**Search over biaxial strain in the (001) plane for a chosen density in NiCu5 (C2/m)**

The question is which biaxial strain in the (001) plane gives NiCu5 (C2/m) a density of 9.1 g/cm³, within 0.1 g/cm³. It is answered by calculations with PET-OMAD-S, carried out in UPET. Calculations are available only at the following settings: -2, -1, 0, +1 and +2 %.

The first run, at 0 %, gives 9.4 g/cm³.

The next run uses +2 % and gives 9.1 g/cm³. This choice follows from the value so far being too high, since stretching a crystal usually lowers its density.

This value is acceptable, being within the tolerance, and the search concludes with two runs in all.